Among 12 crystals that contain lanthanum, which one reaches a Debye temperature of 236.6 K within 10.0 K? PET-OMat-S calculations in UPET test one candidate at a time.

The table gives the volume per atom of the candidates, known from earlier calculations.

```
candidate     structure  volume per atom (Å³)
La3InN            Pm-3m                27.183
LaNi3Sn2         P6/mmm                18.699
La3Al        Cu3Au type                30.837
LiLa2ZnIn2        P-6m2                26.638
LaZn          CsCl type                26.565
LaPdPt4            Cmmm                18.931
La2AlFeO6           R-3                11.532
LaCu3Pt2         P6/mmm                17.158
La4Al3FeO12       Im-3m                11.153
La2Co2I           P-6m2                25.662
LaHfTaO6           P312                14.533
BaLaNi2S6         Fm-3m                19.495
```

For crystals that contain lanthanum, earlier results link a larger volume per atom to a lower Debye temperature in most cases. The choice of the next candidate follows this trend.

For the first candidate, La2AlFeO6, the Debye temperature comes out as 532.2 K. The value is too high. With a larger volume per atom of 25.662 Å³, La2Co2I is next and gives 215.5 K. Too low, so the search moves to a smaller volume per atom. The choice is BaLaNi2S6, with 19.495 Å³, which gives 238.4 K. This crystal meets the target of 236.6 K within the tolerance and is the one that was looked for.